## Finding the biaxial strain in the (001) plane that gives BeGa2O4 (P2_1/m) a target volume per atom

For BeGa2O4 (P2_1/m), the volume per atom should come to 11.59 Å³, within 0.02 Å³. Calculations with PET-OMat-S+D3(BJ) in UPET 0.3.1 determine the biaxial strain in the (001) plane needed. Calculations are available only at the following settings: 0, +1.2, +2.4 and +3.6 %.

We start at 0 % and obtain 11.47 Å³. The value so far is too low. Since stretching a crystal usually gives it more volume, the next run moves to +2.4 %, which gives 11.73 Å³.

Drawing a straight line through the last two results puts the target near +1.1 %. At the nearest setting, +1.2 %, the result is 11.60 Å³. The result is close enough to the target of 11.59 Å³, and the search stops here.